The question is which of 8 crystals of space group P4mm has an elastic constant C11 of 133.1 GPa. A tolerance of 6.0 GPa is allowed. Each candidate is calculated one at a time with PET-OMAD-S in UPET 0.3.1. The table gives the mean nearest-neighbour distance for each candidate. These values come from earlier calculations.

```
candidate	mean nearest-neighbour distance (Å)
ReMoO6	1.857
Hf2Si2PBr	2.645
CsKIBr	3.430
BaMg2AsP	2.675
CaSc2Si2	2.674
CaSc2Ge2	2.682
InAg9AuSn	2.889
CaSc2Sn2	2.889
```

For crystals of space group P4mm, mean nearest-neighbour distances and elastic constants C11 mostly move in opposite directions in earlier results. So a larger mean nearest-neighbour distance points to a lower elastic constant C11. The choice follows this rule.

Hf2Si2PBr is calculated first. Its elastic constant C11 is 208.3 GPa. Too high. The next candidate needs a larger mean nearest-neighbour distance. We take InAg9AuSn, at 2.889 Å. The result is 132.1 GPa. The result meets 133.1 GPa. So this crystal is the answer.